# Mean nearest-neighbour distance of BN (single layer) as a function of strain along a shortest lattice vector under uniaxial stress

For BN (single layer), the mean nearest-neighbour distance depends on the strain along a shortest lattice vector under uniaxial stress. Using LDA in GPAW, we search for the strain along a shortest lattice vector under uniaxial stress that gives 1.4179 Å, within 0.0010 Å. Consider only -2.4, -1.2, 0, +1.2 and +2.4 %, since runs at any other setting are not possible here.

At 0 %, the calculation yields 1.4360 Å. With the value too high, the next setting is chosen on the side indicated by the fact that stretching a crystal usually moves its atoms apart. This is −2.4 %, and the result is 1.4176 Å.

This lies within the tolerance, and the search ends. An interpolation between the calculated points places an exact 1.4179 Å at roughly −2.36 %.